Among 13 crystals that contain lithium, one is wanted with a band gap of 4.86 eV, give or take 0.30 eV. The band gap comes from PBEsol calculations in FLEUR MaX-R8.1, run for one candidate at a time. Before these calculations, all structures had been relaxed with LDA.

The mean atomic mass of each candidate is already known and listed below.

| candidate | structure | mean atomic mass (u) |
|---|---|---|
| LiZnAs | half-Heusler | 49.1 |
| Li2Zn2AsP | P-4m2 | 41.8 |
| LiInO | P4/mmm | 45.9 |
| LiZnP | half-Heusler | 34.4 |
| Li2AgSn | Heusler | 60.1 |
| Li2O | Pn-3m | 10.0 |
| LiAg7 | Fm-3m | 95.3 |
| LiSi2N3 | Cmc2_1 | 17.5 |
| LiIn2AgPt4 | P4/mmm | 140.6 |
| LiAgS | Cmcm | 49.0 |
| Cs2LiYF6 | Fm-3m | 47.6 |
| LiBeAs | P4/nmm | 30.3 |
| LiF | rock salt | 13.0 |

The choice here is guided by earlier results for crystals that contain lithium, where a higher mean atomic mass has mostly come with a smaller band gap.

1. A first calculation for LiInO yields a band gap of 0.00 eV.
2. Too low. Moving to a lower mean atomic mass, the next choice is LiF (13.0 u), which yields 9.78 eV.
3. A straight line through the last two results puts the target at a mean atomic mass of about 29.6 u. Of the candidates left, LiBeAs comes nearest, at 30.3 u, and gives 0.90 eV.
4. From a straight line through the last two points, the target corresponds to a mean atomic mass of roughly 22.6 u. Among the remaining crystals, LiSi2N3 with 17.5 u comes closest. It gives 5.01 eV.

The result falls within the tolerance, so this crystal is the answer and no more candidates need checking.